**Search over biaxial strain in the (0001) plane for a target density in TaNb3C2N2 (R-3m)**

The aim here is to find the biaxial strain in the (0001) plane at which the density of TaNb3C2N2 (R-3m) reaches 9.62 g/cm³ within 0.01 g/cm³, using MACE-MPA-0 calculations in MACE 0.3.16. Runs are available at -1.6, -0.8, 0, +0.8 and +1.6 % and at no other settings, which means the setting in question can only be one of these.

Starting at +0.8 %, the calculation gives 9.47 g/cm³. It is known that stretching a crystal usually lowers its density. With the current value too low, this pointed the search toward -0.8 %, and the run there gave 9.57 g/cm³. Drawing a straight line through the two most recent points puts the target at roughly -1.60 %, and the run at -1.6 %, the nearest available setting, yields 9.62 g/cm³. Since the value is within the tolerance, the search ends at this run, having used three runs in total.